## Matching a required density of states near the Fermi level among crystals of four elements

Goal: a density of states near the Fermi level of 0.51 states/eV per atom, within 0.01 states/eV per atom, among 9 crystals of four elements. Candidates are run singly with PBEsol+D3 in GPAW. Before the calculations, each structure was relaxed with PBEsol. Each candidate's mean atomic mass is known in advance:

| candidate | mean atomic mass (u) |
|---|---|
| AlInSbN (P3m1) | 69.4 |
| GaAgTeSe (Pm) | 96.0 |
| Ga3SbAsP (P3m1) | 72.8 |
| ZnGeSn2N4 (I-4) | 53.9 |
| GaAgSeO (Pm) | 68.1 |
| CdHg3Te3Se (P4/mmm) | 147.0 |
| AuHgPbAs2 (Cm) | 150.9 |
| SnGeSiC (P3m1) | 57.9 |
| Si3GeSnC3 (P3m1) | 39.0 |

The choice is guided by earlier results for crystals of four elements: where the mean atomic mass is higher, the density of states near the Fermi level is mostly higher as well.

Candidate one, Si3GeSnC3, yields 0.16 states/eV per atom. The result is below target. Next is CdHg3Te3Se, with a higher mean atomic mass of 147.0 u, giving 0.51 states/eV per atom. This is close enough to 0.51 states/eV per atom. The crystal sought has been found after two runs.